Question: which of the 12 crystals that contain copper has a minimum direct gap of 2.140 eV, within 0.090 eV? The minimum direct gap is calculated with HSE06 in the unnamed plane-wave code, one candidate at a time.

Formation energy of the candidates, from earlier calculations:

| candidate | formation energy (eV/atom) |
|---|---|
| CaCu2S2 (P-3m1) | -1.1220 |
| CuAgHgSiTe4 (I-4) | -0.2192 |
| CaCu2Se2 (P-3m1) | -1.0377 |
| ScZnCuSe3 (Cm) | -1.0620 |
| CuGePS (R3m) | -0.3020 |
| CaCu2Te2 (P-3m1) | -0.8263 |
| In2CuAgTe2Se2 (C2) | -0.4783 |
| AlCu2BS4 (I-4) | -0.7169 |
| Al2Cu2SeS3 (C2) | -0.9405 |
| InCu2BS4 (I-4) | -0.5310 |
| ZnCu2GeSe4 (I-42m) | -0.4924 |
| Ga3CuP2S2 (P-4m2) | -0.6131 |

The choice is guided by earlier results for crystals that contain copper, in which those with a higher formation energy mostly have a smaller minimum direct gap. First candidate: In2CuAgTe2Se2, with a minimum direct gap of 0.822 eV. The result falls short of the target. Next: Al2Cu2SeS3, whose formation energy is lower (-0.9405 eV/atom). Result: 2.859 eV. Linear estimate from the last two results: formation energy about -0.7774 eV/atom. Closest remaining candidate: CaCu2Te2, at -0.8263 eV/atom. Result: 2.182 eV. The target is 2.140 eV, and this crystal meets it. Total: three runs.